## Reaching a target volume per atom in ZrHfCN (P3m1) by adjusting the strain along [1-100] under uniaxial stress

For ZrHfCN (P3m1), the aim is a volume per atom of 12.391 Å³, within 0.020 Å³. The strain along [1-100] under uniaxial stress is varied, and each setting is calculated with optB88-vdW in CP2K. No settings other than -2.4, -1.2, 0, +1.2 and +2.4 % can be run.

At −1.2 %, the first calculation gives 12.220 Å³.

The value so far is too low. It is known that stretching a crystal usually gives it more volume. The next run therefore uses +1.2 %, which gives 12.390 Å³.

The target is reached at +1.2 %, where the value is 12.390 Å³. Altogether two runs were made.